At which biaxial strain in the (110) plane does the minimum direct gap of CdGeP2 (I-42d) reach 1.58 eV, within 0.01 eV? We answer this with HSE06 calculations in VASP. The available settings are 0, +0.8, +1.6 and +2.4 %. No other settings can be run.

First run: +0.8 %, giving 1.65 eV. The result exceeds the target. With one point the direction is unknown, so we try 0 %, which gives 1.72 eV. A linear estimate from the last two runs puts the target near +1.60 %. We run at +1.6 %, the closest setting, and get 1.58 eV. The target is met within the tolerance, and the search is complete.